At which biaxial strain in the (100) plane does the band gap of GaCuW2O8 (P2) reach 0.596 eV, within 0.004 eV? Calculations with PBE in CP2K 2026.2 answer this. The calculations start from structures that had been relaxed beforehand with PBEsol. Runs are possible at -1.5, -0.75, 0, +0.75 and +1.5 %, and not at any setting in between.

The result of the first run, at 0 %, is 0.558 eV. The value is below the target, and a single run does not show which way to go. A second run at -1.5 % gives 0.596 eV. The result lies within the tolerance, and the search stops here.